# Finding the biaxial strain in the (100) plane that gives Sr2TiO4 (I4/mmm) a wanted strain normal to the plane

For Sr2TiO4 (I4/mmm), we look for the biaxial strain in the (100) plane that brings the strain normal to the plane to 0.4 %, within 0.1 %. Each setting is calculated with r2SCAN, using VASP 6.6.1. The calculations are limited to -1.5, -0.75, +0.75 and +1.5 %, and no other settings are possible.

We start at +1.5 % and obtain -0.8 %. The value so far is too low. Since a crystal that is stretched in a plane usually gets thinner across it, the next setting should lie on the side that corrects this, so the next run uses +0.75 %. It gives -0.4 %.

A linear estimate through the two latest runs points to about -0.75 %. Taking the nearest setting, -0.75 %, we obtain 0.4 %. The result falls within the tolerance. No further runs are needed.